## Finding the strain along [001] under uniaxial stress that gives TiMoSi4 (F222) a target density

I look for the strain along [001] under uniaxial stress at which the density of TiMoSi4 (F222) comes to 5.10 g/cm³, within 0.01 g/cm³, using PET-OMat-S in UPET. I could only run the calculations at 0, +1.5, +3 and +4.5 %.

Starting at 0 %, I get 5.13 g/cm³. The value so far is too high. Since stretching a crystal usually lowers its density, I moved to +3 %, which gave 5.06 g/cm³. A linear estimate from the last two runs puts the target near +1.3 %, so I run at +1.5 %, the closest available setting. It gives 5.10 g/cm³. This falls within the tolerance, so I ended the search.

The table below lists all runs described above, in the order I made them.

| strain (%) | density (g/cm³) |
|---|---|
| 0 | 5.13 |
| 3 | 5.06 |
| 1.5 | 5.10 |